The goal is the share of N replaced by P at which BN (wurtzite) has a mean nearest-neighbour distance of 1.78 Å, to within 0.02 Å. Each run uses PBEsol in GPAW. The available settings are 0, 16.7, 50, 83.3 and 100 %. No others can be computed.

Start at 100 %. This gives 1.95 Å. The value from the first run is too high. That run used an extreme setting, so every remaining setting lies on one side. We try 50 % next and get 1.68 Å.

The linear estimate from the last two runs is about 69 %. We take 83.3 %, the nearest available, and obtain 1.79 Å. This is within the tolerance. The search ends.